The task is to determine the pressure at which the volume per atom of Ca2FeMoBi4 (P-4m2) reaches 26.53 Å³, within 0.10 Å³. This is addressed by calculations with PBE in VASP. Calculations are available only at the following settings: 0, 1.5, 3, 4.5 and 6 GPa.

At 1.5 GPa, the initial run gives 25.79 Å³. With the result too low, the next setting is chosen on the side indicated by physics: pressure lowers the volume per atom. The run at 0 GPa returns 26.58 Å³. The result is close enough to the target, and the search stops after two runs. For reference, interpolation between the runs gives about 0.09 GPa as the setting for exactly 26.53 Å³.